**Search over pressure for a target lattice parameter a in K2NaBiF6 (P4/mmm)**

This entry records the search for the pressure at which the lattice parameter a of K2NaBiF6 (P4/mmm) reaches 4.458 Å, within 0.007 Å. Each run is a PET-OMAD-S calculation performed in UPET. Calculations are available only at the following settings: 0, 1.5, 3 and 6 GPa.

The search begins at 0 GPa, where the result is 4.494 Å. So far the result is too high. It is known that pressure usually shortens the lattice parameters. The search therefore moves to 1.5 GPa, which yields 4.454 Å. The result is within the tolerance, so no further run is needed. In total, two runs were made. If the runs are interpolated, a value of precisely 4.458 Å corresponds to a setting of approximately 1.35 GPa.